Question: which of 10 crystals of space group R3m reaches a bulk modulus of 45.5 GPa, within 5.0 GPa? I answer it one calculation at a time, with SevenNet-l3i5+D3(BJ) in SevenNet. From previous calculations, the candidates have the following mean nearest-neighbour distances:

| candidate | mean nearest-neighbour distance (Å) |
|---|---|
| ZnGaTlO4 | 2.0169 |
| ZnInTlO4 | 2.0989 |
| Zn2Cd2TeSe2S | 2.5072 |
| Zn3AlGaO6 | 1.9454 |
| BiSb3S6 | 2.7134 |
| Si4GeC5 | 1.8911 |
| MgCd4O5 | 2.1432 |
| SnSb2Te2Se2 | 2.9243 |
| ZnGeN2 | 1.8799 |
| ZnAlTlO4 | 1.9715 |

For crystals of space group R3m, I know from earlier results that the bulk modulus is mostly lower when the mean nearest-neighbour distance is larger. I pick candidates accordingly. First candidate: Zn3AlGaO6. Result: 165.1 GPa. The result is above the target, so the next pick has a larger mean nearest-neighbour distance. That is BiSb3S6, with 2.7134 Å, and it gives 46.2 GPa. This crystal meets the target. Done after two runs.